Selection from crystals of two elements by maximum zone-centre phonon frequency without LO shift

To identify which of 13 crystals of two elements has a maximum zone-centre phonon frequency without LO shift of 720.63 cm⁻¹, within 30.00 cm⁻¹, candidates are calculated singly with BLYP in VASP. The mean nearest-neighbour distance of each candidate is known from earlier calculations and is listed below.

| candidate | mean nearest-neighbour distance (Å) |
|---|---|
| VRh (CsCl type) | 2.68 |
| AlRu (CsCl type) | 2.63 |
| AlSb (wurtzite) | 2.74 |
| LiCl (rock salt) | 2.61 |
| ZnS (zinc blende) | 2.40 |
| AlCo (CsCl type) | 2.49 |
| SiGe (Pmma) | 2.45 |
| WB2 (P6/mmm) | 1.98 |
| TaB2 (P6/mmm) | 2.02 |
| BP (wurtzite) | 1.98 |
| MgB2 (P6/mmm) | 2.02 |
| Li2O (antifluorite) | 2.01 |
| SiC (Pmma) | 1.78 |

Earlier results for crystals of two elements show that a larger mean nearest-neighbour distance mostly comes with a lower maximum zone-centre phonon frequency without LO shift. This trend guides the choice of candidates.

First, BP is calculated. Its maximum zone-centre phonon frequency without LO shift is 770.83 cm⁻¹.

This is above the target, so the next candidate has a larger mean nearest-neighbour distance: TaB2, with a mean nearest-neighbour distance of 2.02 Å. It gives 735.33 cm⁻¹.

This crystal therefore meets the criterion, and the search stops after two runs.